Finding the biaxial strain in its plane at which CuTe (single layer) reaches a target maximum zone-centre phonon frequency without LO shift

Target: a maximum zone-centre phonon frequency without LO shift of 170.8 cm⁻¹ (tolerance 0.9 cm⁻¹) for CuTe (single layer), to be reached by adjusting the biaxial strain in its plane. Method PBE, code VASP 6.6.1. Calculations are limited to 0, +1.5, +3 and +4.5 %.

The search begins at 0 %, which gives 201.0 cm⁻¹.

Too high at the extreme setting, so the next run moves inward. At +1.5 % the result is 188.0 cm⁻¹.

From the last two runs, a linear estimate gives roughly +3.5 %. The closest setting that can be used is +3 %. It yields 173.6 cm⁻¹.

Moving further the same way, to +4.5 %, gives 171.4 cm⁻¹.

That meets the target of 170.8 cm⁻¹. Search complete.